## Ta2RuW (P4/mmm): transverse strain against strain along [110] under uniaxial stress

Which strain along [110] under uniaxial stress gives Ta2RuW (P4/mmm) a transverse strain of -0.5 %, to within 0.1 %? Calculations with PBEsol in the unnamed code are used to find out. Consider only -3, -1.5, +1.5 and +3 %, since runs at any other setting are not possible here.

We begin at -1.5 % and obtain 0.5 %. The current result is too high. It is known that a crystal that is stretched in one direction usually shrinks across it. The search therefore moves to +3 %, which gives -0.9 %. Drawing a straight line through the last two results puts the target near +1.7 %. The closest setting available is +1.5 %. It gives -0.5 %. Since this agrees with the target -0.5 % within the tolerance, the search stops here.